**Finding the right biaxial strain in the (001) plane for the volume per atom of TaCrO4 (Cmmm)**

Our aim was to tune the biaxial strain in the (001) plane until the volume per atom of TaCrO4 (Cmmm) came within 0.02 Å³ of 10.78 Å³. All runs were done in VASP with PBE. The runs were limited to -3, -2, -1 and 0 %, so no other settings were available to us.

The first run, at 0 %, gives 11.09 Å³. Our current value is too high. From physics we expect that stretching a crystal usually gives it more volume. Following that, we chose -1 %, and it gave 10.94 Å³. Drawing a straight line through the last two results puts the target near -2.1 %, so we ran the closest available setting, -2 %, and got 10.79 Å³. This meets the target of 10.78 Å³ within the tolerance, which ends the search.